**Screening crystals of four elements for a target bulk modulus**

Which of the 14 crystals of four elements has a bulk modulus of 210.6 GPa, to within 6.0 GPa? The bulk modulus is calculated for one candidate at a time with PET-OMAD-S in UPET 0.3.1.

Each candidate's formation energy has already been calculated. The values are summarised in the table below.

| candidate | formation energy (eV/atom) |
|---|---|
| AlIn4AsP4 (R3m) | −0.251 |
| Y6GaPbC2 (P4/mmm) | −0.603 |
| TiTaVAl5 (P4/mmm) | −0.292 |
| In3BiTe4Se2 (Imm2) | −0.187 |
| AlGa2Sb2As (Cm) | −0.183 |
| TaNbSi2Ge2 (Cm) | −0.406 |
| Sc4AlInN6 (C2/m) | −1.524 |
| Ga2InAs2P (Imm2) | −0.286 |
| TaNbMoP3 (P-6) | −0.960 |
| Al4SbAs2P (I-42m) | −0.370 |
| TiMoSi2Ge2 (C2) | −0.469 |
| AlGa2In3As6 (Cm) | −0.255 |
| InTlSeS (P4/mmm) | −0.343 |
| Al4Ga2As5N (P3m1) | −0.302 |

Earlier results for crystals of four elements show that those with a higher formation energy mostly have a lower bulk modulus, and this guides the choice of the next candidate.

We begin with TaNbMoP3, which gives 196.1 GPa. The result lies below the target. We therefore move to a lower formation energy and try Sc4AlInN6 (−1.524 eV/atom), which gives 206.6 GPa. The result for Sc4AlInN6, 206.6 GPa, lies close enough to 210.6 GPa, and the search ends after two runs.